## Picking one of the germanium-doped crystals by its substitution energy

Goal: find, among 13 germanium-doped crystals, one with a substitution energy of 0.5 eV (±0.1 eV). Each candidate is calculated in turn with PET-OMat-S in UPET 0.3.1. Previous calculations provide the change in volume per atom for each candidate, listed below.

| candidate | crystal structure | defect | change in volume (%) |
|---|---|---|---|
| ScZnInO4 | R3m | Ge-doped, cell of 28 atoms | -1.7 |
| Ti4AlSbC2 | P-6m2 | Ge-doped, cell of 32 atoms | -0.6 |
| SiB3 | Imma | Ge-doped, cell of 32 atoms | 3.6 |
| AlCo | P4/mmm | Ge-doped, −0.5% biaxial strain in the (001) plane, cell of 32 atoms | 0.2 |
| PbO2 | Pa-3 | Ge-doped, cell of 48 atoms | -2.5 |
| LiP5 | Pna2_1 | Ge-doped, cell of 24 atoms | 0.5 |
| AlP | wurtzite | Ge-doped, cell of 36 atoms | 1.1 |
| FeNi3 | Cu3Au type | Ge-doped, cell of 32 atoms | 0.9 |
| In7As4P3 | R3 | Ge-doped, cell of 28 atoms | 0.2 |
| Li2AgSb | Cmcm | Ge-doped, cell of 32 atoms | -2.0 |
| Ga2InBAs4 | Pm | Ge-doped, cell of 32 atoms | 0.6 |
| In4PN3 | P-43m | Ge-doped, cell of 32 atoms | 1.1 |
| Cu2ZnSnSe4 | I-42m | Ge-doped, cell of 32 atoms | -1.4 |

For germanium-doped crystals, previous calculations show change in volume per atom and substitution energy mostly rising together: a larger change in volume per atom, a higher substitution energy. The choice follows from that.

The first candidate is Ge-doped AlP, with a substitution energy of 2.1 eV. Above the target. A smaller change in volume per atom is tried with Ge-doped ScZnInO4 (-1.7 %), which gives 1.4 eV. Since the value is too high, the next candidate is Ge-doped PbO2, whose change in volume per atom is smaller (-2.5 %). Result: -1.4 eV. By a linear estimate the target needs a change in volume per atom of about -2.0 %. I ran Ge-doped Li2AgSb (-2.0 %), the nearest remaining, and got 0.9 eV. The search stops here with no candidate found. Both the data so far and the guiding rule point to a change in volume per atom between -2.5 % and -2.0 %. No untried crystal has one in that range. The closest after four runs was the value for Ge-doped Li2AgSb, 0.9 eV.